The aim is to find the pressure at which the density of PbTe (rock salt) reaches 8.8 g/cm³, to within 0.1 g/cm³. The density is calculated with PBEsol in ABINIT. Calculations are available only at the following settings: 0, 1.5, 3 and 6 GPa.

A first calculation at 0 GPa gives 8.3 g/cm³. As the result to date is too low, and because pressure raises the density, the search moves to 1.5 GPa. This gives 8.6 g/cm³. A linear estimate based on the last two runs gives about 2.5 GPa. Taking the nearest available setting, 3 GPa, the result is 8.8 g/cm³. As this falls within the tolerance, the search is complete.